For GaN (wurtzite), the pressure is sought at which the transverse speed of sound equals 4.073 km/s to within 0.006 km/s. The runs are done with PBEsol in Quantum ESPRESSO. Runs are available only at 0, 3, 6, 9 and 12 GPa.

The first run, at 0 GPa, gives 4.182 km/s. The starting setting lay at the limit of the range, and its value exceeded the target. All remaining candidates lay on one side of it. 6 GPa was tried next and gave 4.130 km/s. A linear estimate from the last two results puts the target near 12.6 GPa. The closest setting is 12 GPa, which gives 4.071 km/s. This is within the tolerance. The search ends after three runs.